Sought: a crystal, out of 9 crystals that contain lead, whose elastic constant C12 is within 1.00 GPa of 13.78 GPa. Method: PBEsol. Program: GPAW. One candidate per run. The mean nearest-neighbour distance of each candidate, known from earlier calculations, is listed below.

| candidate | structure | mean nearest-neighbour distance (Å) |
|---|---|---|
| Ag2PbS2 | P-3m1 | 2.674 |
| SnPb2Te2S | P-3m1 | 3.051 |
| CsPbBr3 | cubic perovskite | 3.174 |
| Li2AgPb | F-43m | 2.873 |
| MgPbSe2 | R-3m | 2.836 |
| PbClF | P4/nmm | 2.698 |
| Rb2SnPbI6 | P4/mmm | 3.334 |
| SiPb3 | P-4m2 | 2.778 |
| Y3PbC | Pm-3m | 2.628 |

In earlier results for crystals that contain lead, mean nearest-neighbour distance and elastic constant C12 mostly move in opposite directions, with a larger mean nearest-neighbour distance corresponding to a lower elastic constant C12. Candidates are chosen accordingly.

The search begins with PbClF, for which the calculated elastic constant C12 is 47.28 GPa. Too high. Moving to a larger mean nearest-neighbour distance, CsPbBr3 (3.174 Å) is calculated next and gives 6.40 GPa. A straight line through the previous two results gives a mean nearest-neighbour distance of about 3.088 Å for the target. Next is SnPb2Te2S (3.051 Å), the nearest remaining, with 24.96 GPa. The closest result was that of CsPbBr3, 6.40 GPa. By the computed values and the search rule, the wanted mean nearest-neighbour distance lies between 3.051 Å and 3.174 Å. The list of untried candidates contains none in this range, and the search ends here without a match.